## Searching crystals with the wurtzite structure for a target elastic constant C11

The question here is which of 9 crystals with the wurtzite structure has an elastic constant C11 of 79.4 GPa, to within 10.0 GPa. We calculate the elastic constant C11 for one candidate at a time with HSE06 in VASP 6.6.1.

The table below lists the mean nearest-neighbour distance for each candidate, taken from earlier calculations.

```
candidate  mean nearest-neighbour distance (Å)
AlN                                       1.89
InP                                       2.55
MgS                                       2.45
ZnO                                       1.98
CdS                                       2.55
CdSe                                      2.66
GaN                                       1.95
GaP                                       2.36
ZnS                                       2.35
```

In earlier work on crystals with the wurtzite structure, the elastic constant C11 has generally been lower where the mean nearest-neighbour distance is larger, so we pick candidates with that in mind.

1. We start with MgS, which gives 90.6 GPa.
2. The result is too high. Choosing a larger mean nearest-neighbour distance, we take InP, whose mean nearest-neighbour distance is 2.55 Å, and get 117.6 GPa.
3. Contrary to the rule of thumb, InP takes us further from the target. The mean nearest-neighbour distance evidently does not decide everything, and we carry on. Since the value is too high, a crystal with a larger mean nearest-neighbour distance comes next. That is CdSe, at 2.66 Å, and it yields 73.5 GPa.

This is the crystal in question, found after three runs.